### Target mean nearest-neighbour distance of GaAs (zinc blende): search over the share of Ga replaced by In

The share of Ga replaced by In is varied until the mean nearest-neighbour distance of GaAs (zinc blende) lies within 0.0100 Å of 2.5873 Å. The mean nearest-neighbour distance is obtained with PBE in VASP. Only the settings 0, 25, 50, 75 and 100 % are available for calculation.

The search starts at 50 %, which gives 2.5545 Å.

Too low a value results. A second run at 0 % is made to find the direction and gives 2.4884 Å.

From a straight line through the last two results, the target lies at about 75 %. The next run is at 75 % and gives 2.5815 Å.

This is within the tolerance. The search is complete.